The question here is which pressure gives Cd5TeSeS3 (Imm2) a band gap of 0.67 eV, within 0.01 eV, and we settled it with PBE calculations in VASP 6.6.1. Calculations are available only at 0, 2, 4, 6 and 8 GPa, so the answer is limited to these settings.

The search began at 2 GPa, where the value is 0.53 eV.

This is too low, and since one run does not show which way to go, we made a second run at 4 GPa, which gives 0.61 eV.

From a straight line through the two latest points, the target should lie at about 5.5 GPa. The closest setting, 6 GPa, gives 0.67 eV.

This lies within the tolerance around the target of 0.67 eV, so the search ends after three runs.